The aim is to find, among 12 crystals that contain zinc, one with a mean nearest-neighbour distance of 2.2001 Å to within 0.0300 Å. Candidates are calculated one after another using PBE+D3(BJ) in VASP.

For all candidates, the mean atomic mass is known already, as listed here.

```
candidate      structure  mean atomic mass (u)
Zn2AsBr               P2                    71
ZnSn7O8             Pmm2                    64
ZnCdSe2              R3m                    84
TiZnPbS4             R3m                    64
MgZnSn2O4           I4mm                    49
ZnTe            wurtzite                    96
ZnTe         zinc blende                    96
Zn3HgTe2Se2         Pmm2                   101
ZnSiCS               R3m                    34
Zn2CdHgS4           P3m1                    72
ZnS             P6_3/mmc                    49
MgZnO2              Pmma                    30
```

Earlier results for crystals that contain zinc show that those with a higher mean atomic mass mostly have a larger mean nearest-neighbour distance, and this guides the choice.

The search starts with ZnSiCS, whose mean nearest-neighbour distance is found to be 1.9542 Å. Since the result falls short of the target, the next candidate is ZnSn7O8, with a higher mean atomic mass of 64 u. Its result is 2.1804 Å. With this value inside the tolerance, the search is complete after two runs.